### Screening crystals with the zinc-blende structure for a target lattice parameter a

We search 13 crystals with the zinc-blende structure for a lattice parameter a of 4.7526 Å. The tolerance is 0.0600 Å. Candidates are calculated one after the other with PBEsol+D3(BJ) in GPAW 26.7.0.

The table lists the mean atomic mass of each candidate, which is already known.

| candidate | mean atomic mass (u) |
|---|---|
| GaSb | 96 |
| InP | 73 |
| CuI | 95 |
| CdS | 72 |
| MgS | 28 |
| BAs | 43 |
| ZnSe | 72 |
| BN | 12 |
| ZnS | 49 |
| GaN | 42 |
| HfN | 96 |
| MnS | 43 |
| CrN | 33 |

This trend holds for crystals with the zinc-blende structure in earlier results: a higher mean atomic mass mostly means a larger lattice parameter a. It guides the next choice.

1. We start with GaN. It gives 4.5315 Å.
2. Since this is too low, a crystal with a higher mean atomic mass is taken next: ZnS, with a mean atomic mass of 49 u, which gives 5.3077 Å.
3. Too high, so a crystal with a lower mean atomic mass is tried: BAs, at 43 u, which gives 4.7368 Å.

The result is close enough to 4.7526 Å, so this is the crystal looked for.